Target for this series: a band gap of 1.546 eV for Ga4SeS3 (P3m1), within 0.010 eV, by adjusting the biaxial strain in the (0001) plane. Calculations are done with PBE+D3(BJ) in GPAW 26.7.0. Calculations could be carried out only at the following settings: -2.4, -1.6, -0.8 and 0 %.

The series began at -0.8 %, with a result of 1.480 eV.

As the value is too low and the direction is not yet known, a second point was calculated at -1.6 %. The result was 1.544 eV. This result falls within the accepted tolerance around the target of 1.546 eV. No further setting was tested.